This section searches 8 crystals of two elements for one with a minimum optical phonon frequency of 85.8 cm⁻¹. A deviation of 4.0 cm⁻¹ is allowed. Each candidate is calculated separately with PBEsol in GPAW.

For each candidate, the volume per atom is already known from earlier work. The table shows these values.

| candidate | volume per atom (Å³) |
|---|---|
| NbGe2 (I4/mmm) | 15.9 |
| Sc2Se3 (P-3m1) | 24.1 |
| Ru2P (antifluorite) | 13.8 |
| TiAu2 (I4/mmm) | 16.6 |
| SnO2 (P3_121) | 16.5 |
| CaBi3 (Cu3Au type) | 29.7 |
| NbAl12 (Im-3) | 17.0 |
| Ta2B (CdI2 type) | 14.3 |

The choice of candidate follows earlier results. For crystals of two elements, the minimum optical phonon frequency mostly falls as the volume per atom rises. The first crystal to be calculated is NbGe2. It gives 164.8 cm⁻¹. The value lies above the target. A crystal with a larger volume per atom is therefore next. This is Sc2Se3, at 24.1 Å³. The result is 62.7 cm⁻¹. The last result is below the target. So I looked for a smaller volume per atom. NbAl12 has a volume per atom of 17.0 Å³ and gives 123.7 cm⁻¹. After three runs, no matching crystal was found. The search rule and the earlier results set the expected volume per atom between 17.0 Å³ and 24.1 Å³. However, no untried candidate has a volume per atom in this interval. The nearest result belongs to Sc2Se3, with a value of 62.7 cm⁻¹.